**Which strain along [11-20] under uniaxial stress gives CoCu2Ag3Sn6 (P-3m1) the desired volume per atom**

We seek the strain along [11-20] under uniaxial stress that brings the volume per atom of CoCu2Ag3Sn6 (P-3m1) to 20.046 Å³. The tolerance is 0.007 Å³. Calculations use PBEsol in the unnamed code. Calculations are available only at 0, +1, +2 and +3 %.

Run one uses 0 % and gives 19.910 Å³.

Because stretching a crystal usually gives it more volume, a result that is too low points to +2 %. That setting gives 19.994 Å³.

The last two runs suggest, by a straight line, about +3.2 %. The closest setting we can use is +3 %. It yields 20.042 Å³.

This is within the tolerance of the target, so the search stops.